Finding a crystal with a given density of states near the Fermi level among crystals that contain niobium

Goal: a density of states near the Fermi level of 0.884 states/eV per atom (tolerance 0.030 states/eV per atom) among 14 crystals that contain niobium. Method: LDA in Elk 10.4.9, one candidate per run. The crystal structures were relaxed beforehand with PBE+D3(BJ). The table below lists the mean atomic mass of each candidate, which was already known.

```
candidate  structure  mean atomic mass (u)
NbWSe2S2       P-6m2                  83.1
NbBiCl          P3m1                 112.4
NbSbI           P3m1                 113.9
NbTeSe         P-6m2                  99.8
NbWSe3S         P3m1                  91.0
HfNbSnS6        P3m1                  64.7
NbTeSe        P6_3mc                  99.8
NbBiI           P3m1                 142.9
NbSeS            R3m                  68.0
NbPCl           P3m1                  53.1
NbSnS4         P-6m2                  56.6
NbWSeS3         P3m1                  75.3
NbSbI            R3m                 113.9
NbWSe2S2        P3m1                  83.1
```

For crystals that contain niobium, earlier results show that a higher mean atomic mass mostly goes with a higher density of states near the Fermi level, and I choose the next candidate on that basis.

I started with NbPCl and obtained 0.772 states/eV per atom. Since the value falls short of the target, I took HfNbSnS6, whose mean atomic mass is higher at 64.7 u. The result was 0.274 states/eV per atom. Contrary to the rule of thumb, HfNbSnS6 lies further from the target. The mean atomic mass is evidently not all that counts, and I went on with further candidates. To bring the value up, I picked NbSbI (P3m1), with a higher mean atomic mass (113.9 u), and got 0.878 states/eV per atom. That matches the target of 0.884 states/eV per atom within the tolerance, so this is the crystal I was after.